Sequential PBE calculations in CP2K 2026.2 are used to identify, among 12 crystals of three elements, a crystal with a minimum direct gap of 1.6 eV within 0.1 eV.

The formation energy of the candidates, known from previous calculations, is listed below.

```
candidate	structure	formation energy (eV/atom)
Li6Hf2Se7	C2/c	-1.278
MnCdTe2	I-42d	-0.369
LiVS3	R3c	-0.764
Sc2GaN3	I4/mmm	-1.296
LaNbO4	Cmmm	-2.843
Ba3BiN	P6_3/mmc	-0.838
HgPbS2	I4/mcm	-0.203
MgZnO2	Pm	-1.924
Si3C2O10	C2	-1.916
Zn4HgS5	R3m	-0.653
Sc2GaN3	Cm	-1.304
TaBrO2	P4/mmm	-2.220
```

Among crystals of three elements, previous calculations indicate that those with a higher formation energy mostly have a smaller minimum direct gap, which is used to select the next candidate.

Starting with TaBrO2, the minimum direct gap is 2.0 eV. The next candidate, MgZnO2, has a higher formation energy of -1.924 eV/atom, chosen because the last result was too high. Its result is 1.8 eV. A linear estimate in formation energy gives about -1.628 eV/atom. The best match left is Si3C2O10 (-1.916 eV/atom), with 6.0 eV. Contrary to the rule, the result for Si3C2O10 is further from the target. Formation energy therefore does not fully control the result. The next candidate, HgPbS2, has a higher formation energy of -0.203 eV/atom, chosen because the last result was too high. Its result is 0.2 eV. From a linear fit to the last two results, the target corresponds to a formation energy near -0.616 eV/atom. Zn4HgS5, at -0.653 eV/atom, is calculated next: 0.8 eV. Assuming a straight line through the last two results, the target lies at a formation energy of about -1.253 eV/atom. Li6Hf2Se7 (-1.278 eV/atom) is closest and yields 1.6 eV. This is the crystal that was sought, and the search ends.